Which biaxial strain in the (0001) plane gives GaInP2 (R3m) the band gap I want

Goal: a band gap of 0.553 eV for GaInP2 (R3m), within 0.010 eV, by adjusting the biaxial strain in the (0001) plane. Calculations: WC, FLEUR. All structures come from an earlier relaxation with PBEsol. I have -1.5, 0, +1.5 and +3 % to choose from when setting up runs, and nothing in between.

Starting at +3 %, I get 0.459 eV. The next run uses 0 % and gives 0.626 eV. I chose it because the first run, made at the extreme setting, gave a result that was too low, so only settings on one side were left.

Drawing a straight line through the last two results puts the target near +1.3 %. So next is +1.5 %, giving 0.548 eV. The target of 0.553 eV is met within the tolerance, and the search stops.

Here are all the runs described above, in the order I made them.

| strain (%) | band gap (eV) |
|---|---|
| 3 | 0.459 |
| 0 | 0.626 |
| 1.5 | 0.548 |